**Finding the right biaxial strain in the (001) plane for a target volume per atom of ScN (rock salt)**

Using PBE in VASP 6.6.1, we search for the biaxial strain in the (001) plane that gives ScN (rock salt) a volume per atom of 11.888 Å³, within a tolerance of 0.030 Å³. Calculations can be done at -1, 0, +1 and +2 % and at no other settings.

Starting at 0 %, we obtain 11.529 Å³. So far the result is too low. We know that stretching a crystal usually gives it more volume. That points us to +1 %, and this run gives 11.697 Å³. A linear estimate from the last two points puts the target near +2.1 %, so we run at +2 %, the closest setting, and get 11.870 Å³. This lands close enough to 11.888 Å³, and we stop.